The strain along [010] under uniaxial stress is varied until the calculated uniaxial stress of Ta2O5 (C2/m) comes within 0.1 GPa of 0.6 GPa. All runs use PET-MAD-S 1.6 in UPET 0.3.1. Results may be obtained at -1.6, -0.8, +0.8 and +1.6 %, but not at intermediate or other settings.

Starting at −1.6 %, the calculation gives −1.2 GPa. At this stage the result was too low. It is known that more stretching needs more tensile stress. Accordingly, the search moved to −0.8 %, where the calculated value was −0.8 GPa. Drawing a straight line through the two latest results gives about +2.00 % for the target. The run is made at +1.6 %, the nearest available setting, and yields 1.3 GPa. A straight line through the last two runs reaches the target at about +0.80 %. The nearest available setting, +0.8 %, gives 0.6 GPa. As this is within the tolerance of the target value, no further runs were made. The search required four runs.

All calculations described above are summarized below in chronological order.

| strain (%) | uniaxial stress (GPa) |
|---|---|
| −1.6 | −1.2 |
| −0.8 | −0.8 |
| 1.6 | 1.3 |
| 0.8 | 0.6 |